A search among crystals of space group R-3m for a given band gap

The goal is a band gap of 0.602 eV, within 0.100 eV, among 10 crystals of space group R-3m. The candidates are calculated one by one with PBE in Elk. Structure relaxation was done separately with PBE+D3(BJ) before the calculations shown here.

The following table lists the mean atomic mass of all candidates, which is already available.

| candidate | mean atomic mass (u) |
|---|---|
| Bi2Se3 | 131 |
| Bi2S3 | 103 |
| Sb2Te2Se | 116 |
| Sb2S3 | 68 |
| Sb2Te3 | 125 |
| CdI2 | 122 |
| CdCl2 | 61 |
| CdBr2 | 91 |
| Bi2Te3 | 160 |
| In2S3 | 65 |

Among crystals of space group R-3m, a higher mean atomic mass has mostly gone together with a smaller band gap in earlier results. We use this to choose the next candidate.

The first candidate is Sb2Te3, and its band gap comes out as 0.000 eV.

Below target. The next choice is Bi2S3, with a lower mean atomic mass of 103 u. Its result is 0.561 eV.

Since the result agrees with the target value, 0.602 eV, within the tolerance, this is the crystal we wanted.